At what biaxial strain in the (10-10) plane does the density of Cu6PtRh (P-6m2) reach 11.279 g/cm³, within 0.020 g/cm³? Calculations with SevenNet-l3i5 in SevenNet are used to answer this. Calculations are available at the following settings only: -2, -1, 0, +1 and +2 %.

The first calculation, at 0 %, yields 11.105 g/cm³. The last value was too low, and stretching a crystal usually lowers its density. Accordingly, -2 % is tried next and yields 11.266 g/cm³. That result lies within the tolerance, and the search is complete.